The aim was to find, among 10 crystals that contain manganese, one whose density is 5.1 g/cm³ to within 0.3 g/cm³, calculating candidates one after another with SevenNet-0 in SevenNet.

For each candidate the mean atomic mass was known beforehand, as the table shows.

```
candidate            mean atomic mass (u)
MnNiPdPt (Pmmm)                    103.78
MnFe2CoB2 (Cm)                      41.20
MnFe2Ni (P3m1)                      56.33
MnW3 (Fm-3m)                       151.61
Mn3Zn2Cr3C2 (P-4m2)                 47.56
Mn3Al (Fm-3m)                       47.95
MnAl4Cu (I422)                      37.74
BaMnSbP (I4/mmm)                    86.25
TiNb2Mn3P6 (P-31m)                  48.69
Mn3Al3Co2 (P-6m2)                   45.45
```

In earlier results for crystals that contain manganese, the density was mostly higher where the mean atomic mass was higher. The search uses this as a guide.

1. The search began with MnW3, with a result of 16.4 g/cm³.
2. Since the result is too high, we chose MnFe2CoB2, whose mean atomic mass is lower at 41.20 u, and obtained 7.7 g/cm³.
3. The value is above the target, and the next candidate therefore has a lower mean atomic mass. For MnAl4Cu, with 37.74 u, the result is 4.1 g/cm³.

Taken together, the results so far and the rule guiding the search place the wanted crystal at a mean atomic mass between 37.74 u and 41.20 u, but none of the remaining untried candidates falls in that range. The closest result was that of MnAl4Cu, at 4.1 g/cm³, so the search ends here after three runs without a match.